For WMoSeS3 (Cm), the minimum direct gap depends on the shear strain between [001] and [010]. Runs with r2SCAN+D3(BJ) in GPAW find the shear strain between [001] and [010] that gives 1.740 eV, within 0.004 eV. Calculations can be done at 0, +2.25, +4.5 and +6.75 % and at no other setting.

Run 1 is at +2.25 %. It gives 1.751 eV. Above the target. One point gives no direction. Second run at 0 %: 1.754 eV.

Wrong direction. Next run on the other side, at +4.5 %: 1.740 eV. This lies within the tolerance. The search is complete after three runs.